At which biaxial strain in the (0001) plane does the volume per atom of Ti2FeNiO6 (R3) reach 10.555 Å³, within 0.020 Å³? This was determined by SevenNet-0 calculations in SevenNet. The setting may take the values -2, -1, 0, +1 and +2 % and no others.

At 0 %, the initial calculation yields 10.648 Å³. So far the value is too high. It is known that stretching a crystal usually gives it more volume. The search therefore continues with -1 %, and the result is 10.545 Å³. This result is close enough to the target, within the stated tolerance, and the search ends at this point. Between the runs, interpolation gives about -0.90 % as the setting for precisely 10.555 Å³.